At which biaxial strain in the (0001) plane does the volume per atom of Si3SnC4 (P3m1) come to 12.38 Å³, within a tolerance of 0.03 Å³? To answer this, a series of vdW-DF-cx calculations was run in SIESTA. Calculations are available only at 0, +1, +2 and +3 %, so the answer can be given only in terms of these settings.

The first setting tried is 0 %, which gives 11.96 Å³.

The present value is too low. Given that stretching a crystal usually gives it more volume, the appropriate step is towards +2 %, and the run at that setting returned 12.39 Å³.

The result is thus within the tolerance, which concludes the search after two runs.